Si2Ge3Sn (I-4m2), strain normal to the plane. Want -1.2 %, within 0.1 %. Will scan biaxial strain in the (001) plane. PBEsol calculations in GPAW 26.7.0. The available settings are -1.5, -0.75, +0.75 and +1.5 %. Nothing in between can be run.

Run 1, at -0.75 %, gives 0.6 %. +1.5 % is next, because a crystal that is stretched in a plane usually gets thinner across it and the value so far is too high. It gives -1.2 %. This is within the tolerance of the target. The search ends.